Matching a wanted lattice parameter a within crystals of space group Pm-3n

Among 11 crystals of space group Pm-3n, the workflow searches for one with a lattice parameter a of 5.08 Å within 0.02 Å. The lattice parameter a is obtained from SevenNet-l3i5 calculations in SevenNet, one candidate at a time.

The search is guided by the mean atomic mass, which is known for each candidate and listed here.

| candidate | mean atomic mass (u) |
|---|---|
| Ta3Sb | 166 |
| Cr3Pt | 88 |
| Nb3Si | 77 |
| V3Sb | 69 |
| VSi3 | 34 |
| Nb3Os | 117 |
| Mn3Ga | 59 |
| V3Al | 45 |
| PtMo3 | 121 |
| Nb3Sb | 100 |
| Nb3Ga | 87 |

In earlier results for crystals of space group Pm-3n, the lattice parameter a mostly rises with the mean atomic mass, so that a higher mean atomic mass goes with a larger lattice parameter a. The candidates are chosen accordingly. The first calculation is for V3Al. Its lattice parameter a comes out as 4.81 Å. The last result falls short of the target, so Nb3Sb is calculated next, with a higher mean atomic mass of 100 u. It gives 5.31 Å. By a straight line through the two latest results, the target lies near a mean atomic mass of 75 u. So next is Nb3Si, at 77 u: 5.13 Å. The last two results, joined by a straight line, meet the target at a mean atomic mass of about 71 u. Of the remaining crystals, V3Sb (69 u) is closest. It gives 4.93 Å. The search ends here without a match. Judging by the results so far and the rule that guided the search, the wanted crystal should have a mean atomic mass between 69 u and 77 u, yet none of the untried candidates falls in that range. The closest result came from Nb3Si, at 5.13 Å.